# Formation energy among crystals that contain lead

Here the target is a formation energy of −0.5430 eV/atom, within 0.1000 eV/atom. There are 11 crystals that contain lead to choose from. We work through them one at a time with PBEsol in VASP. The table shows the volume per atom for every candidate, taken from earlier calculations.

```
candidate,structure,volume per atom (Å³)
MgPbO3,R3c,12.10
SiSn2Pb,Cm,32.07
CdPbS2,Pmmn,22.74
MgPbSeC,R3m,22.68
MgPbSeS,P-6m2,22.99
InCuPb2,P4/mmm,24.01
HfV2PbO6,Fm-3m,10.84
Ba4HfSnPb2O12,I4/mmm,14.96
ZrHfTiPb3O9,Pm,13.60
TiTaPb2O6,P4/mmm,12.63
Sn5PbSe2S4,Amm2,24.91
```

For crystals that contain lead, earlier results link volume per atom and formation energy. Where the volume per atom is larger, the formation energy is mostly higher too. That steers the search.

1. Start with Ba4HfSnPb2O12. The calculated formation energy is −2.3373 eV/atom.
2. The value falls short. We choose Sn5PbSe2S4 next, since its volume per atom, 24.91 Å³, is larger. It gives −0.4538 eV/atom.

The search ends here. This crystal is the one.